Target: a lattice parameter a of 7.277 Å ± 0.010 Å for Ga3In3SbAs5 (Pm). The setting varied is share of As replaced by P, and each run is a PBE calculation in VASP. The available settings are limited to 0, 20, 60, 80 and 100 %.

At 20 %, the starting point, the result is 7.382 Å.
Being too high, the first result leaves the direction open. A second run at 0 % returns 7.426 Å.
A straight line through the last two runs reaches the target at about 68 %. The nearest available setting is 60 %, which gives 7.273 Å.
This is within the tolerance of the target, so the search ends here.